The question was at which share of Al replaced by Zn the lattice parameter c of Al2CuIr (P4/mmm) reaches 5.973 Å, to within 0.003 Å. I've tried to answer it with PBEsol calculations in VASP 6.6.1. The set-up only allows runs at 0, 6.25, 12.5 and 25 %, so I can't check any intermediate values.

Starting at 0 %, I obtained 5.981 Å.

The first run used a setting at one end of the range, and its result was too high. That leaves only the settings on one side, so I tried 6.25 % next, which gave 5.973 Å.

That falls within the tolerance, so no further runs were needed.